This page records a search for the biaxial strain in the (0001) plane at which the in-plane stress of GeC (P6_3mc) comes to 8.980 GPa, with a tolerance of 1.000 GPa. All runs use SCAN in GPAW 26.7.0. The runs are restricted to -2, -1, +1 and +2 %. No other settings can be used.

At +1 %, the first value obtained is 4.949 GPa. The current value is too low. It is known that more stretching needs more tensile stress, so +2 % is the sensible next step. The run at +2 % gives 9.426 GPa.

That is close enough to the target of 8.980 GPa, and the search stops after two runs. By interpolation between the runs, exactly 8.980 GPa would fall at about +1.90 %.